We search for the biaxial strain in the (001) plane at which the mean nearest-neighbour distance of Al3AsP2 (C222) reaches 2.4168 Å within 0.0010 Å, using PET-OMat-S calculations in UPET 0.3.1. The available settings are limited to 0, +0.8, +1.6 and +2.4 %.

A first run at +0.8 % gives a value of 2.4102 Å. So far the result is too low. From physics, stretching a crystal usually moves its atoms apart. This points to +2.4 %, and the run gives 2.4238 Å. A linear estimate from the last two runs places the target near +1.58 %. We run the closest available setting, +1.6 %, and obtain 2.4170 Å. This value is within the tolerance, which ends the search.